# Finding the right share of Se replaced by Te for a chosen Debye temperature in PbSe (rock salt)

The question here is which share of Se replaced by Te brings the Debye temperature of PbSe (rock salt) to 193 K, within 1 K. We answer it with PBEsol calculations in VASP. The choice is limited to the settings that can actually be calculated, namely 0, 25, 50, 75 and 100 %.

At 100 %, the first calculation comes out at 185 K. The opening run sat at one end of the range of settings, and its value was too low. With only one direction left to explore, we move to 75 %, which produces 189 K. The linear estimate from the last two runs is about 50 %. The nearest setting to that is 50 %, and the run there gives 193 K. This is close enough to the target of 193 K, and the search stops.